Calculations with PET-OMAD-S in UPET 0.3.1 are used to search 13 crystals that contain nitrogen for a shear modulus of 42.89 GPa, within 5.00 GPa. One candidate is calculated at a time.

The following table summarises the formation energy of the candidates, taken from earlier calculations.

```
candidate  structure  formation energy (eV/atom)
NbN        rock salt                     -1.1834
TiNbCN         I-4m2                     -1.2280
ZrHfTiN3        P3m1                     -1.9357
ScAlIn2N4       P2/m                     -0.6757
Ge3N4         P6_3/m                     -0.1994
HfTiN2        P4/mmm                     -1.9231
SiGe4SnN8        R3m                     -0.2556
ScInN2        Pna2_1                     -0.8925
LuInN2        P4/mmm                     -0.7099
YScIn4N6          Cm                     -0.5682
YAl2Ga3N6         Cm                     -0.9825
YSc4N5        I4/mmm                     -2.0114
KLi3H8N4         I-4                     -0.5286
```

Among crystals that contain nitrogen, a higher formation energy has in earlier results mostly gone with a lower shear modulus. The choice of candidates is guided accordingly.

For ZrHfTiN3, the first candidate, the calculated shear modulus is 142.09 GPa. The result lies above the target, so ScInN2 is taken next because of its higher formation energy of -0.8925 eV/atom. It gives 42.47 GPa. This is the crystal in question, and no further candidates are examined.